## Search over strain along [111] under uniaxial stress for a chosen volume per atom of Fe4Co3Ni (Im-3m)

This search determined the strain along [111] under uniaxial stress at which the volume per atom of Fe4Co3Ni (Im-3m) equalled 11.512 Å³ within 0.010 Å³, using PET-OMat-S in UPET. Calculations could be carried out only at -2, -1, 0, +1 and +2 %.

The search began at 0 %, where the calculation gave 11.474 Å³.

+1 % was tried next and gave 11.537 Å³. It had been chosen because the value was too low and because stretching a crystal usually gives it more volume.

Neither 0 % nor +1 % gave a result within the tolerance, although the two settings were neighbours and their results enclosed the target of 11.512 Å³. Of the two, +1 % was closer, with 11.537 Å³. The target would have been reached at about +0.6 % on a straight line between them.